At what biaxial strain in the (001) plane does the strain normal to the plane of Ba2ZrTiO6 (P4/mmm) reach -0.996 %, within 0.100 %? This is determined by calculations with rigid-ion Morse in LAMMPS 22 Jul 2025. Only the settings -2, -1, +1 and +2 % are available for runs.

At -1 %, the first calculation yields 0.708 %. As a crystal that is stretched in a plane usually gets thinner across it, and the present result is too high, the setting +1 % lies on the appropriate side. Its run gives -0.657 %. The direction was correct but the distance insufficient, so +2 % is tried next. It yields -1.270 %. No setting meets the tolerance. The target of -0.996 % lies between the results for +1 % and +2 %, which are neighbouring settings, but neither result is close enough. The closer of the two is +2 %, with -1.270 %. A straight line between the two results reaches the target at about +1.6 %.